# Tuning the surface energy of MgSiN2 (Pna2_1) by thickness of a film with (100) faces

For MgSiN2 (Pna2_1), we look for the thickness of a film with (100) faces that brings the surface energy to 1.860 J/m², allowing a tolerance of 0.008 J/m². Each run is a calculation with PBEsol in Quantum ESPRESSO 7.5. We should keep in mind that runs can only be made at the following settings: 5.3, 7.9, 10.6 and 13.2 Å.

The first run, at 13.2 Å, gives 2.022 J/m². With the first run at one end of the range and its value too high, there is only one direction left to search. 7.9 Å comes next and yields 1.991 J/m². Since the change went the right way but not far enough, the next run is at 5.3 Å. It gives 1.859 J/m². That meets the tolerance, and we can stop after three runs.